Finding the biaxial strain in the (001) plane that gives VC (rock salt) the wanted Fermi velocity

So here's the problem: for VC (rock salt), what biaxial strain in the (001) plane gives a Fermi velocity of 4.922 ×10⁵ m/s, to within 0.010 ×10⁵ m/s? We'll work it out with PBEsol calculations in VASP 6.6.1. We can only run the calculation at a fixed set of settings, namely -1.6, -0.8, 0, +0.8 and +1.6 %.

So first we try 0 %. That gives 4.790 ×10⁵ m/s. That's too low, but one run doesn't tell us which way to go, so we try +0.8 % next. It gives 4.719 ×10⁵ m/s. Using a straight line through the two latest runs, we'd expect the target at about -1.49 %. We run the nearest setting, -1.6 %, and get 4.919 ×10⁵ m/s. Since this is within the tolerance of the target value, there is no need for another run.